Target: a density of 7.63 g/cm³ for MnNiP (P-62m), within 0.01 g/cm³, set by biaxial strain in the (0001) plane. Runs use LDA in GPAW. Calculations are available only at -1.5, 0, +1.5 and +3 %.

At 0 %, the first result is 7.52 g/cm³. The current value is too low. It is known that stretching a crystal usually lowers its density, so the search moves to -1.5 % and obtains 7.63 g/cm³. This meets the target within the tolerance, and no further runs are needed.